The aim here is to find, among 10 crystals that contain carbon, one with a density of 2.03 g/cm³ to within 0.30 g/cm³. Each candidate is calculated in turn using PBEsol in VASP.

We already know the mean atomic mass of each candidate, collected in the table below.

```
candidate	mean atomic mass (u)
Hf4Ta2CN5 (P-3m1)	96.5
Nb2WCN2 (Pm)	68.3
Na5NiC2S (P4/mmm)	25.5
SiC (WC type)	20.0
Si4SnC5 (I-4m2)	29.1
W3SiC4 (P-43m)	78.5
Nb4MnC2S4 (P2/m)	52.6
Nb6AlSiC4 (P-6m2)	55.0
Sn6C5 (C2/m)	70.2
Ru4Ge3C (R3)	79.3
```

The choice is guided by earlier results for crystals that contain carbon: those whose mean atomic mass is higher mostly have a density that is higher. First up is W3SiC4, which gives 10.72 g/cm³. Too high, so a lower mean atomic mass is called for. The next choice is Na5NiC2S, at 25.5 u, and it yields 1.98 g/cm³. That settles it: this is the crystal the search set out to find.